Sought here is a crystal among 11 crystals of four elements with a formation energy of −3.2344 eV/atom, within 0.1000 eV/atom. Values come from vdW-DF-C09 in SIESTA 5.4.2, one candidate at a time.

From earlier calculations, each candidate has a known volume per atom:

```
candidate,structure,volume per atom (Å³)
In2CuAg4Au,Pmm2,17.5
Ga6SbAsP4,C222,22.4
Ba2SrSn3O9,Cmmm,14.2
VBrClO,Imm2,18.8
Ba2SrNb3O9,Cmmm,13.5
GaIn3As2P2,R3m,26.1
Al4Te2SeS,P3m1,27.1
SrFeCO2,P4/mmm,11.5
Al2GaInO6,Cm,10.9
Al3In3Co2Ag2,Pm,17.7
SrZr2SnO6,P4/mmm,14.2
```

Among crystals of four elements, earlier results show that a larger volume per atom mostly goes with a higher formation energy, and the choice follows this.

1. First up: VBrClO, with a formation energy of −1.8556 eV/atom.
2. That is too high, so a crystal with a smaller volume per atom is next: Ba2SrNb3O9, whose volume per atom is 13.5 Å³. It gives −3.2086 eV/atom.

The search ends here, after two runs: this crystal meets the target, −3.2344 eV/atom.